The mean nearest-neighbour distance of SiGe3Sn4 (P3m1) is to be brought to 2.693 Å, with a tolerance of 0.002 Å, by varying the biaxial strain in the (0001) plane. All values are obtained from PBE calculations in VASP. Calculations can be carried out at the following settings only: -1.5, 0, +1.5 and +3 %.

The search is begun at 0 %, where 2.667 Å is found. The next setting is fixed by the observation that stretching a crystal usually moves its atoms apart. As the present value is too low, the run is made at +3 %. It gives 2.693 Å. The result agrees with the target within the tolerance, so the search is stopped after two runs.